Finding the strain along [100] under uniaxial stress that gives TiNbV2O8 (Cmmm) a chosen volume per atom

The aim here is a volume per atom of 10.73 Å³ for TiNbV2O8 (Cmmm), to within 0.01 Å³, by adjusting the strain along [100] under uniaxial stress. Each trial is a calculation with PBE in VASP 6.6.1. Only the following settings can be computed: -1.5, -1, -0.5 and 0 %.

We begin at 0 %, which gives 10.76 Å³. It is known that stretching a crystal usually gives it more volume. Because the result obtained so far is too high, the next run uses −1 %, and it yields 10.68 Å³. A linear estimate from the last two runs puts the target near −0.37 %. The nearest setting we can use is −0.5 %, and it yields 10.72 Å³. The value now falls within the accepted range around the target, so the search is complete after three runs.